## Strain along a shortest lattice vector under uniaxial stress as a handle on the minimum direct gap of AlSe (single layer)

The goal is a minimum direct gap of 3.071 eV, within 0.020 eV, for AlSe (single layer). The setting to adjust is the strain along a shortest lattice vector under uniaxial stress, and each run uses r2SCAN in VASP 6.6.1. Keep in mind that calculations are possible at -0.75, 0, +0.75 and +1.5 % only.

A first calculation at 0 % yields 3.014 eV. This is too low, and a single run does not show which way to go, so a second run is made at +0.75 %. It gives 2.917 eV.

From a linear estimate based on the last two runs, the target lies near −0.44 %. The closest setting we can use is −0.75 %, giving 3.116 eV. The search ends without a match. The settings −0.75 % and 0 % are next to each other among those available, and 3.071 eV falls between their results, but neither result is within the tolerance. The nearest is −0.75 % at 3.116 eV, and a linear interpolation puts the target at roughly −0.42 %.